# Finding the strain along [11-20] under uniaxial stress that gives Mg2Zn3SeS4 (R3m) a target minimum direct gap

The minimum direct gap of Mg2Zn3SeS4 (R3m) depends on the strain along [11-20] under uniaxial stress, and PBEsol runs in SIESTA are used to find where it reaches 1.616 eV, within 0.009 eV. The crystal structures were relaxed beforehand with a different method, PBE. Calculations can be performed at 0, +1.5, +3 and +4.5 % only.

The initial run is made at 0 % and gives 1.799 eV.
With the first run at an end of the range and its value too high, only one direction is left to explore. The workflow continues with +1.5 %: 1.737 eV.
A straight line through the last two runs reaches the target at about +4.4 %. The nearest available setting is +4.5 %, which gives 1.622 eV.
That lies within the tolerance, which ends the search.